**A target effective electron mass among crystals of space group P3m1 that contain phosphorus**

Out of 13 crystals of space group P3m1 that contain phosphorus, we want the one with an effective electron mass of 0.27 mₑ, within 0.01 mₑ. Candidates are calculated in turn with PBEsol, using VASP 6.6.1. Earlier calculations give the minimum direct gap of each candidate. The table below lists them.

\begin{tabular}{lr}
\hline
candidate & minimum direct gap (eV) \\
\hline
Ga2BP3 & 0.9 \\
Al2Ga4As5P & 0.7 \\
AlGa5In2P8 & 0.7 \\
Al3BAs2P2 & 0.6 \\
AlBSbP & 1.1 \\
Ga5BP6 & 0.6 \\
Ga4As3P & 0.6 \\
SrMg2AsP & 1.8 \\
GaIn2P3 & 0.5 \\
AlBPN & 1.3 \\
Ga3AsP2 & 1.2 \\
AlIn3AsP3 & 0.6 \\
LuAlP2 & 1.7 \\
\hline
\end{tabular}

For crystals of space group P3m1 that contain phosphorus, earlier results point to a pattern: when the minimum direct gap is larger, the effective electron mass is mostly larger as well. We choose candidates with that in mind.

The first candidate is AlGa5In2P8, and its effective electron mass comes out as 0.17 mₑ. The result falls short, so we pick AlBSbP, whose minimum direct gap is larger at 1.1 eV. We get 0.26 mₑ. That is close enough to 0.27 mₑ. This crystal is the answer, and the search took two runs.